**Finding the pressure at which CaAl2SnO6 (R32) reaches a target mean nearest-neighbour distance**

The task is to find the pressure at which CaAl2SnO6 (R32) has a mean nearest-neighbour distance of 1.9417 Å, to within 0.0020 Å. Each run uses PBEsol in GPAW 26.7.0. Runs can only be done at 0, 5, 10 and 15 GPa. Nothing in between is available.

A first run at 10 GPa gives a value of 1.9116 Å.

We know that pressure usually brings the atoms closer together. With the value so far too low, the next setting to try is 5 GPa. It gives 1.9253 Å.

From a linear estimate through the last two points, the target lies near -1.0 GPa. The closest available setting, 0 GPa, yields 1.9407 Å.

That is close enough to the target of 1.9417 Å, so the search stops here after three runs.

All runs from this section appear below in the order of calculation.

\begin{tabular}{lr}
\hline
pressure (GPa) & mean nearest-neighbour distance (Å) \\
\hline
10 & 1.9116 \\
5 & 1.9253 \\
0 & 1.9407 \\
\hline
\end{tabular}